### Searching crystals that contain phosphorus for a chosen maximum zone-centre phonon frequency without LO shift

The aim is to find, among 12 crystals that contain phosphorus, a crystal with a maximum zone-centre phonon frequency without LO shift of 292 cm⁻¹, allowing 10 cm⁻¹. Calculations with PET-OMat-S in UPET are done for one candidate after another.

Earlier calculations provide the volume per atom for all of the candidates, summarised in the table that follows.

| candidate | volume per atom (Å³) |
|---|---|
| Ba2TaPS6 (R-3) | 23.2 |
| InBPN (P3m1) | 14.1 |
| Mn3Pd3AsP2 (P-62m) | 14.9 |
| AlIn2SbP2 (Imm2) | 27.5 |
| ZnGeAsP (R3m) | 22.3 |
| Al5As3P2 (Imm2) | 22.4 |
| NiReP (P-62m) | 12.1 |
| Re3P (I-42m) | 14.2 |
| MnRhB2P2 (Pm) | 11.1 |
| GaIn7Sb7P (Cm) | 34.2 |
| Ca6AsPN2 (P4/mmm) | 21.4 |
| TaP (WC type) | 15.9 |

Within crystals that contain phosphorus, earlier results link a larger volume per atom to a lower maximum zone-centre phonon frequency without LO shift in most cases, which offers a guide for the search.

A first calculation on Ca6AsPN2 yields 489 cm⁻¹. As the value is too high, the next candidate should have a larger volume per atom. For AlIn2SbP2, with 27.5 Å³, the calculation gives 355 cm⁻¹. Being above the target, this result leads us to GaIn7Sb7P, which has a larger volume per atom of 34.2 Å³. The calculation returns 295 cm⁻¹. This crystal is therefore the one being looked for, and the search stops.